Matching a wanted effective electron mass across crystals that contain tellurium

Among 14 crystals that contain tellurium, one with an effective electron mass of 0.577 mₑ within 0.010 mₑ is sought. LDA calculations in GPAW 26.7.0, one candidate at a time. Prior structure relaxation: r2SCAN+D3(BJ).

Each candidate's minimum direct gap is already known from earlier calculations:

```
candidate    structure  minimum direct gap (eV)
BiTeBr            Pnma                      1.1
Ga6TeSe5            Cm                      0.6
In3TeSeS            Cm                      0.4
In4TeSeS2           Pm                      0.4
W3MoTeS7            Cm                      1.5
Ga4TeSe3          P2/m                      0.5
Al2GaTe3          C2/m                      1.3
Na4SrTe2F2      P4/mmm                      0.6
TeI               C2/m                      0.6
TeBr2           rutile                      0.5
Ga6Te2Se3S          Cm                      0.7
WTeSe           P6_3mc                      1.3
Ga4TeSeS2           Cm                      0.9
Ga8Te2Se3S3         Cm                      0.7
```

Earlier results for crystals that contain tellurium show that a larger minimum direct gap mostly goes with a larger effective electron mass. This guides the choice of candidates. Candidate 1 is Ga6TeSe5, with an effective electron mass of 0.099 mₑ. Since the target is undershot, the next candidate is W3MoTeS7, whose minimum direct gap is larger at 1.5 eV, and it returns 0.580 mₑ. Close enough to 0.577 mₑ, so this is the crystal sought.